Among 8 crystals that contain tantalum, we searched for one with a formation energy of -0.6625 eV/atom to within 0.0800 eV/atom. Each candidate was calculated in turn with MACE-MPA-0 as implemented in MACE.

For each candidate, the mean nearest-neighbour distance has been calculated previously. The values are collected below.

```
candidate   structure  mean nearest-neighbour distance (Å)
Ta2RuN3           P-6                               2.0297
K2TaNbO6           Cm                               2.1045
Lu2TaN3O         Immm                               2.0358
SrTaRu2Si2       P4mm                               2.5861
K3TaNbSbO9       Amm2                               2.1778
TiTaAlC         P-3m1                               2.3180
TiTaMo2          P2/m                               2.7147
TaAl6W           C2/m                               2.6313
```

For crystals that contain tantalum, earlier results indicate that the formation energy is mostly higher where the mean nearest-neighbour distance is larger. The choice of candidates follows this trend.

The first calculation, for TaAl6W, gave -0.2618 eV/atom.

The value was too high. The next candidate, SrTaRu2Si2, has a smaller mean nearest-neighbour distance of 2.5861 Å, and it gave -0.2916 eV/atom.

With the result above the target, we turned to K3TaNbSbO9, whose mean nearest-neighbour distance of 2.1778 Å is smaller. It yielded -2.3666 eV/atom.

The last result fell short of the target. We therefore moved to a larger mean nearest-neighbour distance and calculated TiTaAlC (2.3180 Å), obtaining -0.6656 eV/atom.

It is therefore the crystal that was looked for. The search required four runs.